We looked for the biaxial strain in the (0001) plane at which the band gap of MgTiBi2O6 (R-3) comes to 2.409 eV, allowing a tolerance of 0.010 eV. Each run used WC in GPAW. The crystal structures were relaxed beforehand with PBEsol, a different method from the one used for the values here. Calculations are available only at the following settings: -3, -1.5, 0, +1.5 and +3 %.

The first run, at 0 %, gives 2.469 eV. The value is above the target. With only one point the direction is not yet known, so we tried −3 % next and got 2.370 eV. A straight line through the last two runs reaches the target at about −1.8 %. The nearest available setting is −1.5 %, which gives 2.439 eV. The search ends without a match. Settings −3 % and −1.5 % sit next to each other and bracket the target of 2.409 eV, yet both miss it by more than the tolerance. Of the two, −1.5 % comes closest at 2.439 eV, and linear interpolation puts the target at roughly −2.2 %.